Which of 8 crystals with the rutile structure that contain fluorine has a minimum direct gap of 6.77 eV, within 0.20 eV? To answer this, the candidates are calculated one at a time with PBEsol in Quantum ESPRESSO.

Below, the volume per atom of each candidate is given. All values stem from earlier calculations.

```
candidate  volume per atom (Å³)
BeF2                        7.5
CaF2                       15.7
MnF2                       12.8
MgF2                       11.0
FeF2                       11.7
CdF2                       15.3
SnF2                       18.9
ZnF2                       11.6
```

The choice is guided by earlier results. For crystals with the rutile structure that contain fluorine, those with a larger volume per atom mostly show a smaller minimum direct gap.

The first calculation is for CdF2. Its minimum direct gap is 2.70 eV. The value is too low. So the search moves to a smaller volume per atom. The next candidate is MgF2 (11.0 Å³), which gives 6.88 eV. This crystal fits. Two runs were made in all.